Exercise: which of 11 crystals that contain copper has a formation energy of −0.49 eV/atom, within 0.03 eV/atom? The formation energy is calculated one candidate at a time with r2SCAN in VASP 6.6.1.

Values of mean nearest-neighbour distance for the candidates, known from earlier calculations, are given in the table.

| candidate | structure | mean nearest-neighbour distance (Å) |
|---|---|---|
| MgZnCu6 | P4/mmm | 2.5663 |
| CuAg11Sn4 | Fmm2 | 2.9059 |
| InCuSn | I4mm | 2.8367 |
| TiNbCu2 | P4mm | 2.5936 |
| NaCuH2S2 | Pm | 1.7128 |
| CuAgSn | R3m | 2.6827 |
| Ga2Cu | P4/mmm | 2.5127 |
| CuAu3Sn2 | Immm | 2.7513 |
| CoCuAgIr | P3m1 | 2.6140 |
| Cu3Sn | Pmmn | 2.6124 |
| BaCu2S2 | I4/mmm | 2.5653 |

Among crystals that contain copper, a larger mean nearest-neighbour distance mostly goes with a higher formation energy, according to earlier results. The search uses this rule.

A first calculation, for CuAg11Sn4, yields a formation energy of 0.04 eV/atom. The result exceeds the target. We therefore choose Ga2Cu, whose mean nearest-neighbour distance is smaller (2.5127 Å), and obtain −0.08 eV/atom. The value exceeds the target, so the choice moves to a smaller mean nearest-neighbour distance. NaCuH2S2 (1.7128 Å) gives −0.50 eV/atom. This is the required crystal. The search took three runs.